Goal: find the pressure that gives ZrPbN2 (P3m1) a band gap of 1.350 eV, to within 0.030 eV. Each run is an HSEsol calculation in VASP. Geometries were taken from an earlier relaxation with PBE+D3(BJ). We can only run the calculations at 0, 1.5, 3, 4.5 and 6 GPa.

The first run, at 3 GPa, gives 1.222 eV.
This is too low. One run does not show which way to go, so we try 4.5 GPa. It gives 1.104 eV.
A straight line through the last two runs reaches the target near 1.4 GPa. The closest available setting is 1.5 GPa, which gives 1.359 eV.
This is within the tolerance, so the search ends.